I need the biaxial strain in the (001) plane at which LiAl2Rh (Heusler) has a maximum zone-centre phonon frequency without LO shift of 453.00 cm⁻¹, with a tolerance of 0.50 cm⁻¹. To find it I ran PBEsol calculations in VASP at several settings. The settings open to me are -1, 0, +1 and +2 %. Nothing in between can be run.

The first run, at 0 %, gives 455.29 cm⁻¹. Too high. A single run gives no direction, so I added a run at +2 % and got 450.61 cm⁻¹. A linear estimate from the last two points puts the target near +1.0 %. I ran the closest setting, +1 %, and got 453.19 cm⁻¹. That is within tolerance, so I stopped there.